Setting share of Te replaced by Se so that TiWTe4 (single layer) has the wanted formation energy

Target: a formation energy of -0.462 eV/atom for TiWTe4 (single layer), with a tolerance of 0.020 eV/atom. The setting to vary is the share of Te replaced by Se, and the calculations use MACE-MPA-0 in MACE. The settings available for the runs are 0, 25, 50, 75 and 100 %, and no others.

The first run, at 50 %, gives -0.579 eV/atom. That is too low. One run does not show which way to go, so a second run follows at 0 %. It gives -0.350 eV/atom. The linear estimate from the last two runs puts the target near 24 %. We run at 25 %, the closest setting available, and get -0.472 eV/atom. This meets the target of -0.462 eV/atom within the tolerance. The search is complete.

Below is the full list of runs, kept in the order in which they were done.

| share replaced (%) | formation energy (eV/atom) |
|---|---|
| 50 | -0.579 |
| 0 | -0.350 |
| 25 | -0.472 |